The task is to find the pressure at which BaAlGeH (P3m1) has a c-axis phonon-limited hole mobility at 300 K of 165 cm²/(V s), within 4 cm²/(V s), using PBEsol in Quantum ESPRESSO. The mobility also draws on other calculations: HSE06 bands from VASP, and GGA electron–phonon couplings from Quantum ESPRESSO. The choice is limited to 0, 2, 4 and 8 GPa, since runs are possible only there.

The search starts at 0 GPa, which gives 83 cm²/(V s). Too low at the end of the range: the first run leaves only one side to search. Running 2 GPa next gives 97 cm²/(V s).

The last step went the right way but not far enough, so the next run is at 4 GPa. It gives 112 cm²/(V s). The target is still further on, so 8 GPa comes next. It gives 163 cm²/(V s). That lies close enough to the target of 165 cm²/(V s), and the search stops here.